One of 12 crystals that contain carbon is wanted with a volume per atom of 12.5 Å³, within 0.2 Å³. Candidates are calculated one at a time with PBE+D3(BJ), using the unnamed plane-wave code.

What is known beforehand is the mean atomic mass of each crystal, listed in the table below.

```
candidate,structure,mean atomic mass (u)
H3C2,C2/m,5.4
H7C2SN,Cc,7.0
KC2,P6/mmm,21.0
SiC2,P6/mmm,17.4
WC,Cm,97.9
BH8C2N,P-1,4.7
C4F,R-3m,13.4
H2CClF,P2_1,13.7
HC2,P6/mmm,8.3
H3C2N,P2_1/c,6.8
PH12C6SN3,R3m,8.2
W2C,P-3m1,126.6
```

Past results for crystals that contain carbon suggest that a higher mean atomic mass mostly comes with a larger volume per atom. The search leans on that tendency when picking candidates.

To start with, HC2 is calculated and gives 9.7 Å³. Being too low, the result points towards a higher mean atomic mass, so WC is tried next. Its mean atomic mass is 97.9 u, and it yields 10.4 Å³. That is too low, so the next candidate should have a higher mean atomic mass: W2C, with 126.6 u. It gives 12.4 Å³. That is within the tolerance, so this crystal is the one the search was looking for, found after three runs.